### A search of crystals that contain arsenic for a specified band gap

Which of 11 crystals that contain arsenic has a band gap of 1.317 eV, within 0.050 eV? We calculated the band gap with SCAN in GPAW 26.7.0, one candidate at a time. Structural relaxation had been carried out beforehand using PBE. The known values of the mean atomic mass for the candidates are given in the following table.

```
candidate           mean atomic mass (u)
NiAs (NiAs type)                      67
Ga8As7P (Cm)                          70
Nb4AsP3 (Cm)                          67
Ta2Nb2AsP3 (Cm)                       89
AlGaIn2As4 (P-42m)                    78
AlAs (zinc blende)                    51
Al3SbAsP (P3m1)                       51
Al2Ga4As3P3 (Cm)                      54
ZnSnAsP (R3m)                         72
GaInAsP (Pmc2_1)                      73
AlInAsP (Pmm2)                        62
```

Earlier results for crystals that contain arsenic show that those with a higher mean atomic mass mostly have a smaller band gap. This trend was used to guide the choice among the candidates.

We began with GaInAsP, for which the band gap is 0.594 eV. The value lies below the target. The next candidate, AlInAsP, has a lower mean atomic mass of 62 u and gives 1.255 eV. To raise the result, we selected a crystal with a lower mean atomic mass: Al2Ga4As3P3, at 54 u. Its calculation yields 1.312 eV. This agrees with the target of 1.317 eV within the tolerance, so this crystal is the one sought, identified after three runs.